Using MACE-MPA-0 in MACE, I looked for the share of Ga replaced by Sc at which the density of AlGa3O6 (R3) equals 4.19 g/cm³ to within 0.10 g/cm³. The settings available to me were limited to 0, 33.3, 66.7 and 100 %.

My first run, at 66.7 %, gives 4.47 g/cm³. The result is too high, and I do not yet know which way to turn. At 100 %, I get 3.87 g/cm³. Neither 66.7 % nor 100 % comes close enough, even though these neighbouring settings bracket the target of 4.19 g/cm³. Of the two, 66.7 % gets nearer, with 4.47 g/cm³. Drawing a straight line between their results, I estimate the target would be reached at about 82 %.